At which biaxial strain in the (10-10) plane does Ni5Pt3Si4 (P3m1) have a density of 11.089 g/cm³, to within 0.010 g/cm³? We address this with PBEsol calculations in VASP. Only the settings 0, +0.75, +1.5 and +2.25 % were available for the runs.

The starting point is 0 %. It gives 11.169 g/cm³.

The result so far is too high. It is known that stretching a crystal usually lowers its density. The next run therefore uses +0.75 %. It gives 11.085 g/cm³.

The tolerance is met, and the search stops after two runs.

An interpolation between the runs places an exact value of 11.089 g/cm³ near +0.714 %.